This memo covers a search through 14 crystals of space group Pm-3m for a phonon-limited resistivity at 300 K of 9.52 μΩ cm, with a tolerance of 1.00 μΩ cm. I run PBEsol calculations in the unnamed plane-wave code on one candidate at a time. Earlier calculations give the Drude plasma energy for each candidate, as follows.

| candidate | Drude plasma energy (eV) |
|---|---|
| Ca3MgO | 3.588 |
| Ti4O | 4.156 |
| Y3GaO | 4.060 |
| YRh3B | 3.849 |
| Y3InO | 3.914 |
| La3InN | 3.601 |
| Hf4O | 4.813 |
| Mg3InC | 5.807 |
| La3MgO | 4.632 |
| Ca3SnN | 2.979 |
| Sc3AlN | 3.074 |
| Lu3MgO | 3.373 |
| Zr4O | 4.844 |
| Ti3CdN | 2.896 |

Earlier results for crystals of space group Pm-3m show that those with a higher Drude plasma energy mostly have a lower phonon-limited resistivity at 300 K. This relation guides the choice among the candidates.

Starting with Lu3MgO, I obtain a phonon-limited resistivity at 300 K of 29.67 μΩ cm. That is too high, so the next candidate should have a higher Drude plasma energy. I chose La3MgO, whose Drude plasma energy is 4.632 eV. It gives 20.63 μΩ cm. The value lies above the target, which points to a higher Drude plasma energy. The next candidate is Mg3InC, with 5.807 eV, and it yields 9.92 μΩ cm. This is the crystal I was looking for, so the search ends here.